The biaxial strain in the (001) plane required for a chosen volume per atom in KSrHfBiO6 (F-43m)

At which biaxial strain in the (001) plane does the volume per atom of KSrHfBiO6 (F-43m) come to 14.46 Å³, to within 0.03 Å³? We answer this question with PBEsol calculations in GPAW. The search is restricted to the settings at which runs can be performed, namely 0, +0.75, +1.5 and +2.25 %.

We begin at 0 %, which yields 14.11 Å³. As the value found so far is too low and stretching a crystal usually gives it more volume, the search continues with +1.5 %. The result at this setting is 14.46 Å³. This lies within the tolerance of the target, and the search ends here after two runs.